We want to find the biaxial strain in the (0001) plane at which SiGe (wurtzite) attains a mean nearest-neighbour distance of 2.406 Å, to within 0.001 Å. This is done with a series of calculations using Tersoff in LAMMPS 22 Jul 2025. In answering it, we can draw only on calculations at 0, +1.2, +2.4 and +3.6 %, the settings at which runs are possible.

We begin at 0 %, where the calculation yields 2.400 Å. The result up to this point is too low. It is known that stretching a crystal usually moves its atoms apart, so the setting has to be shifted accordingly, and with +1.2 % the calculation gives 2.403 Å.

Drawing a straight line through the two latest results, we expect the target near +2.4 %. We therefore run at +2.4 %, the closest setting available, and obtain 2.406 Å. With this result inside the tolerance, the search stops, having taken three runs in total.